## Finding the share of Te replaced by Se that gives CdTe (zinc blende) a chosen volume per atom

The question was at which share of Te replaced by Se the volume per atom of CdTe (zinc blende) reached 36.3 Å³, within 0.3 Å³. We answered it with PET-OMat-S calculations in UPET. The available settings were 0, 25, 50, 75 and 100 %. No others could be used.

At 50 %, the first run gave 33.1 Å³. The result fell short. We needed a second point, so we ran at 0 %. The value was 36.4 Å³.

That met the tolerance. The search was over after two runs. By interpolation, exactly 36.3 Å³ corresponded to about 1.5 %.